Minimum optical phonon frequency as a selection criterion for crystals of space group Imm2 that contain phosphorus

Among 11 crystals of space group Imm2 that contain phosphorus, the one with a minimum optical phonon frequency of 106.5 cm⁻¹, within 3.0 cm⁻¹, is sought. The minimum optical phonon frequency is calculated with SevenNet-0 in SevenNet 0.13.0 for one candidate at a time.

Below, each candidate is listed with its mean nearest-neighbour distance from earlier calculations.

| candidate | mean nearest-neighbour distance (Å) |
|---|---|
| In3SbAsP | 2.67 |
| In3Sb2P | 2.69 |
| TaNb5As2P4 | 2.55 |
| GaIn4As4P | 2.60 |
| Ga3SbAsP | 2.47 |
| Nb2AsP | 2.57 |
| Al3SbAsP | 2.47 |
| Al3As2P | 2.41 |
| Al3PN2 | 1.99 |
| Al3AsP2 | 2.39 |
| AlGa3InP5 | 2.40 |

For crystals of space group Imm2 that contain phosphorus, it is known from earlier results that a larger mean nearest-neighbour distance is mostly accompanied by a lower minimum optical phonon frequency. This trend is used to select the next candidate.

As the first candidate, Nb2AsP is calculated, and its minimum optical phonon frequency comes out as 73.0 cm⁻¹. A smaller mean nearest-neighbour distance is sought in the next candidate because the last result lies below the target. This leads to Al3As2P, with 2.41 Å, which gives 105.4 cm⁻¹. The search ends here, since this crystal reaches the target of 106.5 cm⁻¹ within the tolerance after two runs.